A screen of crystals of four elements by effective electron mass

Here the question is which of 12 crystals of four elements gives an effective electron mass of 0.08 mₑ. A deviation of 0.02 mₑ is allowed. The effective electron mass is calculated candidate by candidate, using WC in GPAW. The structures came from an earlier relaxation. That relaxation used r2SCAN. The table below shows the band gap for each candidate. These values come from earlier calculations.

| candidate | structure | band gap (eV) |
|---|---|---|
| SiGeN2O | Cc | 3.9 |
| Al3In3WO12 | R3 | 2.8 |
| NbVAg2O6 | Fm-3m | 0.3 |
| AlGa3Cd2S8 | C2 | 2.2 |
| Ba2MgB2O6 | R-3m | 4.7 |
| Al3AsPN | Imm2 | 0.4 |
| K2TaNbO6 | Cm | 2.1 |
| Al3GaSb2As2 | Pm | 0.3 |
| Si3GeN4O2 | P1 | 4.3 |
| TiSi2SnO8 | P3m1 | 3.5 |
| Al5GaSb2As4 | Cm | 1.0 |
| CdPbTeSe | P3m1 | 0.7 |

Earlier results for crystals of four elements show a trend. Those with a larger band gap mostly have a larger effective electron mass. This guides the choice.

Start with K2TaNbO6. The calculation gives 0.54 mₑ.

This lies above the target. A smaller band gap should help. Al3GaSb2As2 is taken next, with a band gap of 0.3 eV. The result is 0.07 mₑ.

This is the crystal we were looking for.